Selecting one of the films that contain indium by its ionisation energy

Which of 11 films that contain indium has an ionisation energy of 5.380 eV, within 0.030 eV? The ionisation energy is calculated for one candidate at a time with PBE in Quantum ESPRESSO 7.5.

Earlier calculations give the band gap of each candidate, as listed below.

| candidate | crystal structure | film | band gap (eV) |
|---|---|---|---|
| ScZnInO4(11-20) | R3m | 8.6 Å | 1.79 |
| AlIn2AsP2(11-20) | P3m1 | 6.2 Å | 0.68 |
| Ga2In3AsP4(11-20) | R3m | 4.1 Å | 1.79 |
| Al3In2Sb4As(11-20) | R3m | 8.9 Å | 0.87 |
| In5Sb2As3(100) | Imm2 | 6.8 Å | 0.48 |
| GaInSb2(11-20) | P3m1 | 6.8 Å | 0.57 |
| Ga2In3As3P2(11-20) | R3m | 6.3 Å | 0.60 |
| In2CS(11-20) | R3m | 3.8 Å | 1.03 |
| GaInBi2(11-20) | P3m1 | 9.4 Å | 0.43 |
| AlGa2In2P5(11-20) | R3m | 8.0 Å | 1.41 |
| In3As2P(110) | – | 13 Å, P at the surface | 0.48 |

Earlier results for films that contain indium show that those with a larger band gap mostly have a higher ionisation energy. This guides the choice of the next candidate.

The calculation for Ga2In3As3P2(11-20), the first candidate, gives 5.107 eV. That is too low, so a crystal with a larger band gap comes next: Al3In2Sb4As(11-20), whose band gap is 0.87 eV. It gives 4.824 eV. With Al3In2Sb4As(11-20), the value moved the wrong way despite the rule of thumb, showing that the band gap alone does not decide the outcome. The search continues from here. Since the value is too low, the search turns to a larger band gap, choosing ScZnInO4(11-20) (1.79 eV). It gives 5.395 eV. With this result the target is met, and the search among the crystals is complete.